## Tuning GaAlN2 (R-3m) to a set Young's modulus through the strain along [0001] under uniaxial stress

Target: a Young's modulus of 444.9 GPa for GaAlN2 (R-3m), within 2.0 GPa. The strain along [0001] under uniaxial stress is varied. Runs use PBEsol in Quantum ESPRESSO. Runs are available only at -0.8, 0, +0.8 and +1.6 %.

Starting at 0 % gives 435.0 GPa. The value is below the target. With one run the direction is not known, so the second run is at +1.6 %. Result: 412.9 GPa. A straight line through the last two runs reaches the target at about -0.72 %. The nearest setting available is -0.8 %. It gives 445.4 GPa. This is within the tolerance. The search ends.